This search looks among 10 point defects in crystals that contain nitrogen for a change in volume per atom of 1.609 % within 0.060 %. Each candidate is calculated in turn with PBEsol in VASP.

From earlier calculations, distance to the site's neighbours is already known for each candidate:

```
candidate   crystal structure                                                              defect  mean distance to neighbours (Å)
HfTi3N4                  C2/m                                                               25% O                             2.23
TiWN2                    P3m1                                                             6.25% O                             2.13
AlGa3As2N2               P3m1                                                            12.5% Te                             2.57
Y2ScInN4                 R-3m                                          Ca-doped, cell of 32 atoms                             2.42
TiCrN2                 P4/mmm                                                              25% Mo                             2.14
Nb2Cr2CN                 P4mm                                          Al-doped, cell of 24 atoms                             2.07
VWCN                      R3m                                                               25% O                             2.28
ZrN                 rock salt                                           B-doped, cell of 32 atoms                             2.30
Al2B3N5                    Cm                                          Zn-doped, cell of 30 atoms                             1.94
Nb2CN                   P-3m1  Bi-doped, +2% biaxial strain in the (0001) plane, cell of 36 atoms                             2.42
```

For point defects in crystals that contain nitrogen, earlier results indicate that change in volume per atom is mostly larger where distance to the site's neighbours is larger. The search uses this to pick candidates. A first calculation on Zn-doped Al2B3N5 yields 0.222 %. Too low. Next is VWCN with 25% O, whose distance to the site's neighbours of 2.28 Å is larger, with a result of 1.337 %. Since the result is too low, B-doped ZrN is chosen next for its larger distance to the site's neighbours of 2.30 Å, and it gives 1.200 %. Against the rule of thumb, B-doped ZrN lands further from the target, which shows that distance to the site's neighbours alone does not decide. The search continues. Since the result is too low, Ca-doped Y2ScInN4 is chosen next for its larger distance to the site's neighbours of 2.42 Å, and it gives 1.596 %. Here the result is within the tolerance around the target 1.609 %, so this is the crystal sought.